To locate the biaxial strain in the (100) plane at which Cd2Hg2Te3S (Pm) attains a mean nearest-neighbour distance of 2.6840 Å within 0.0010 Å, we performed PBE+D3(BJ) calculations in VASP at several settings. Within the present set of calculations, the setting can take only the values -2.4, -1.2, 0, +1.2 and +2.4 %, and values in between are not accessible.

The search opens with a run at −2.4 %, which gives 2.6783 Å.

As the current result is too low and stretching a crystal usually moves its atoms apart, the search continues on the side this indicates, with −1.2 %. That run gives 2.6843 Å.

The target of 2.6840 Å is thus met within the tolerance, which concludes the search.

If the runs are interpolated, the setting at which the value is exactly 2.6840 Å comes to about −1.26 %.